Target: a lattice parameter a of 7.3174 Å for K2Te (antifluorite), within 0.0500 Å, to be reached by adjusting the share of K replaced by Na. Runs use PBE in VASP 6.6.1. Runs are possible only at 0, 25, 50, 75 and 100 %.

A first calculation at 25 % yields 8.0361 Å. The result lies above the target, so a second run at 75 % is needed to find the direction. It gives 7.5812 Å.

The step helped but fell short. Continuing to 100 % gives 7.3248 Å. Target reached within the tolerance after three runs, so no further runs are needed.